At which biaxial strain in its plane does the mean nearest-neighbour distance of TaMoS4 (single layer) reach 2.4749 Å, within 0.0020 Å? Calculations with PBE in Quantum ESPRESSO answer this. The available settings are limited to 0, +1.5, +3 and +4.5 %.

The first run is at 0 % and gives 2.4368 Å. So far the value is too low. It is known that stretching a crystal usually moves its atoms apart. This points to +3 % as the next setting. The result is 2.4603 Å. A linear estimate from the last two runs puts the target at about +4.9 %. The closest setting on offer is +4.5 %. It gives 2.4737 Å. This matches the target of 2.4749 Å within the tolerance. The search stops here.